We seek the strain along [100] under uniaxial stress that brings the transverse strain of GeSn (Pmma) to 0.26 %. The tolerance is 0.05 %. Calculations use PET-OMAD-S in UPET. Calculations are available only at -1.6, -0.8, +0.8 and +1.6 %.

The search begins at +1.6 %, with a result of -0.44 %. The current result is too low. It is known that a crystal that is stretched in one direction usually shrinks across it. The search therefore moves to -0.8 %, which gives 0.24 %. It matches the target of 0.26 % within the tolerance. No further runs are needed.